Which of these 9 crystals that contain fluorine has a minimum direct gap of 3.563 eV, within 0.200 eV? We find out by calculating one candidate after another with PBE+D3(BJ) in Quantum ESPRESSO 7.5. The table lists the volume per atom of every candidate, taken from earlier calculations.

```
candidate	structure	volume per atom (Å³)
Na4SrTe2F2	P4/mmm	29.7
CaF2	fluorite	13.6
SnF4	P2/c	14.9
SrCaF4	P4/nmm	16.2
AgAsNF	R3m	13.6
Br2Cl3F3	Cm	23.6
BiTeF	P6_3mc	26.7
Au4PF	P-43m	22.5
NaF	rock salt	12.5
```

Among crystals that contain fluorine, a larger volume per atom has mostly gone with a smaller minimum direct gap in earlier results, so the search uses that.

1. The first crystal calculated is Au4PF. Result: 0.401 eV.
2. The value falls short. A smaller volume per atom should help, so SnF4, at 14.9 Å³. It gives 3.450 eV.

So this is the crystal we were looking for.